Aim: among 12 crystals of space group P3m1 that contain phosphorus, find one with an elastic constant C44 of 45 GPa, within 2 GPa. Candidates are calculated one by one with PET-OMat-S in UPET. Values of volume per atom for the candidates come from earlier calculations and are given below.

| candidate | volume per atom (Å³) |
|---|---|
| AlGa2As2P | 22.737 |
| AlInAsP | 24.923 |
| InBP2 | 18.116 |
| AlBP2 | 16.144 |
| Al4PN3 | 12.628 |
| Al2Ga3In3P8 | 22.900 |
| B2PN | 8.806 |
| In4Sb3P | 33.972 |
| Al3SbAsP | 24.672 |
| CoNiPCl | 15.611 |
| GaIn2SbP2 | 27.593 |
| GaAlP2 | 20.894 |

For crystals of space group P3m1 that contain phosphorus, earlier results link a larger volume per atom with a lower elastic constant C44 in most cases. That trend steers the choice of candidate. The first candidate is AlGa2As2P, with an elastic constant C44 of 36 GPa. Below the target, so the search moves to a smaller volume per atom. GaAlP2, with 20.894 Å³, gives 40 GPa. Joining the last two points with a straight line gives a volume per atom near 18.590 Å³. InBP2, with 18.116 Å³, is nearest among the rest and gives 45 GPa. This crystal is the one sought. The search is complete after three runs.